# Finding the strain along [100] under uniaxial stress that gives BaSrTi2O6 (I4mm) a chosen mean nearest-neighbour distance

At which strain along [100] under uniaxial stress does the mean nearest-neighbour distance of BaSrTi2O6 (I4mm) reach 2.1110 Å, within 0.0020 Å? We answer this with PET-OMAD-S calculations in UPET 0.3.1. The setting must come from the list 0, +1.5, +3 and +4.5 %, as these are the only values at which a run is possible.

We start the search at +3 %, which gives 2.1010 Å. So far the value is too low. Given that stretching a crystal usually moves its atoms apart, the search turns to +4.5 %, where the calculation yields 2.1104 Å. This meets the target 2.1110 Å within the tolerance and ends the search after two runs.